Which of 10 crystals of two elements has a volume per atom of 28.4 Å³, within 1.0 Å³, was determined by calculating the volume per atom of the candidates one by one with PBE in VASP 6.6.1. The candidates are listed below together with their known mean atomic mass.

```
candidate         mean atomic mass (u)
Al3P2 (P-6m2)                     28.6
Cs2Cl (R-3m)                     100.4
RbPt3 (P6_3/mmc)                 167.7
Bi3Br2 (P-6m2)                   157.3
SiSe3 (P6_3/m)                    66.2
Bi7Sb (R3m)                      198.1
CaTa2 (P6/mmm)                   134.0
BBi (P6_3mc)                     109.9
HfS4 (P6/mmm)                     61.3
Mg7Se (I4/mmm)                    31.1
```

For crystals of two elements, earlier results indicate that the volume per atom is mostly larger when the mean atomic mass is higher. This relation was applied in selecting the candidates. The first candidate was Bi7Sb, for which a volume per atom of 36.3 Å³ was obtained. This result is too high, so a crystal with a lower mean atomic mass was chosen next: RbPt3, whose mean atomic mass is 167.7 u. It gave 27.8 Å³. With this value, the crystal sought was found, and no further candidates were examined.